Target: a mean nearest-neighbour distance of 2.620 Å ± 0.006 Å for Ca3H2I4 (I4/mmm). Setting varied: pressure. Method: r2SCAN in VASP. Runs are available only at 0, 1.5, 3 and 6 GPa.

We begin at 0 GPa and obtain 2.650 Å. The last result is too high. Given that pressure usually brings the atoms closer together, the search continues with 1.5 GPa. The result there is 2.619 Å. This meets the target of 2.620 Å within the allowed deviation. No further runs are needed. Linear interpolation between the runs places the exact value of 2.620 Å at about 1.45 GPa.